The aim is to find the biaxial strain in the (0001) plane that gives MoS2 (P6_3/mmc) a minimum direct gap of 3.29 eV, to within 0.03 eV. Runs with PBE0 in PySCF 2.15.1 settle the question. The crystal structures were relaxed with PBE+D3(BJ) before these calculations. Runs are available only at the following settings: -1.5, 0, +1.5 and +3 %.

The search starts at 0 %, which gives 3.06 eV. Too low so far. To find out which way to move, a second run is done at +1.5 %, with a result of 2.86 eV. A linear estimate from the last two runs points to about -1.7 %. The run is made at -1.5 %, the nearest available setting, and yields 3.27 eV. That is within the tolerance of the target, so the search ends after three runs in total.